# The band gap of crystals that contain arsenic: a search for a given value

To identify which of 10 crystals that contain arsenic reaches a band gap of 5.893 eV within 0.050 eV, the band gap is calculated candidate by candidate with HSE06 as implemented in VASP. The calculations were carried out on structures that had already been relaxed with PBE.

The following table gives the mean atomic mass of every candidate, which is known in advance.

```json
[
  {"candidate": "Ga3InAs4 (P3m1)", "mean atomic mass (u)": 78},
  {"candidate": "Al3In3SbAs3P2 (P31m)", "mean atomic mass (u)": 69},
  {"candidate": "Al3In3Sb2As3P (P31m)", "mean atomic mass (u)": 77},
  {"candidate": "BaCd2AsP (P4mm)", "mean atomic mass (u)": 94},
  {"candidate": "TlAsF6 (R-3)", "mean atomic mass (u)": 49},
  {"candidate": "RuOsAs4 (P2/m)", "mean atomic mass (u)": 98},
  {"candidate": "Cd2AsI (P3m1)", "mean atomic mass (u)": 107},
  {"candidate": "BaSr2AsP (P4mm)", "mean atomic mass (u)": 84},
  {"candidate": "B2SbAs (P3m1)", "mean atomic mass (u)": 55},
  {"candidate": "Ga4BiAs3 (P-4m2)", "mean atomic mass (u)": 89}
]
```

Among crystals that contain arsenic, a higher mean atomic mass has been found in earlier results to go mostly with a smaller band gap, and the selection was guided accordingly.

For RuOsAs4, the first crystal calculated, the band gap comes out as 1.195 eV. To raise the result, a crystal with a lower mean atomic mass is selected: TlAsF6 (49 u). Its calculation yields 5.888 eV. The target of 5.893 eV is reached within the tolerance, and the search was completed after two runs with this crystal.